# Elastic constant C11 screening across crystals with the Heusler structure that contain ruthenium

The task is to find which of 12 crystals with the Heusler structure that contain ruthenium has an elastic constant C11 of 284.77 GPa, within 7.00 GPa. Single-candidate runs with PET-OMat-S in UPET 0.3.1 are used. Table: formation energy of the candidates, from earlier calculations.

| candidate | formation energy (eV/atom) |
|---|---|
| TaFeRu2 | -0.158 |
| AlNi2Ru | -0.157 |
| FeRu2Sn | 0.011 |
| VFeRu2 | -0.094 |
| TaAlRu2 | -0.722 |
| LiCd2Ru | 0.081 |
| AlGaRu2 | -0.444 |
| Ti2AlRu | -0.437 |
| AlRu2Mo | -0.307 |
| TaRu2W | 0.073 |
| Ti2RuMo | -0.382 |
| Al2CoRu | -0.631 |

Earlier results for crystals with the Heusler structure that contain ruthenium show that those with a higher formation energy mostly have a lower elastic constant C11. This guides the choice of candidates.

1. First, Ti2AlRu is calculated, giving 205.94 GPa.
2. Since the result falls short of the target, the search turns to TaAlRu2, whose formation energy is lower, at -0.722 eV/atom. Its result is 400.46 GPa.
3. A straight line through the last two results puts the target at a formation energy of about -0.552 eV/atom. Of the remaining candidates, Al2CoRu comes nearest (-0.631 eV/atom). It gives 307.72 GPa.
4. Since the result exceeds the target, the search turns to AlGaRu2, whose formation energy is higher, at -0.444 eV/atom. Its result is 284.90 GPa.

With a deviation from 284.77 GPa inside the tolerance, this crystal is the one sought.